## Finding the right band gap among crystals that contain fluorine

Calculations with PBE0 in VASP 6.6.1, made one candidate at a time, are used to find which of 9 crystals that contain fluorine reaches a band gap of 5.965 eV, within 0.200 eV. The crystal structures had already been relaxed with r2SCAN before these calculations were made. The table below gives the mean atomic mass, already known, for each of the candidates.

| candidate | structure | mean atomic mass (u) |
|---|---|---|
| Cs2PtH3F3 | Fmm2 | 58 |
| Li3ScCl4F2 | I4/mmm | 25 |
| ScAg3Cl4F2 | I4/mmm | 55 |
| Na3CrF6 | P-31c | 23 |
| Ag5Cl4F | I4/mmm | 70 |
| Cs2PtI3F3 | Fmm2 | 100 |
| TiCoF6 | P4/mmm | 28 |
| Cs2PtBr3F3 | Fmm2 | 84 |
| Na2CrNiF7 | Imma | 26 |

For crystals that contain fluorine, past results indicate that the mean atomic mass and the band gap tend to move in opposite directions. A higher mean atomic mass therefore points to a smaller band gap, which informs the next choice.

The search opens with TiCoF6, and the result is 0.000 eV. That is too low, so the next candidate should have a lower mean atomic mass: Na3CrF6, with 23 u. It gives 6.857 eV. From the last two results, the linear estimate is a mean atomic mass of about 24 u. Li3ScCl4F2 comes nearest among those not yet tried, with 25 u, and gives 6.532 eV. The last result is too high. Going to a higher mean atomic mass means Na2CrNiF7, with 26 u, and its result is 6.086 eV. This is the crystal being sought, so the search ends here.